Search for the thickness of a hydrogen-capped film with (111) faces at which Si (diamond) reaches a target electron affinity

Which thickness of a hydrogen-capped film with (111) faces gives Si (diamond) an electron affinity of 3.88 eV, within 0.02 eV? This is determined with revTPSS in VASP. The structures used here were relaxed with PBE in advance. The settings open to calculation are 6.3, 9.5, 12.6 and 15.8 Å, and no others.

The first run, at 15.8 Å, gives 3.92 eV. Run one, at the limit of the range, gave too high a value, which leaves the settings on one side. Of these, 12.6 Å is next and yields 3.87 eV. This is within the tolerance. The search is complete after two runs.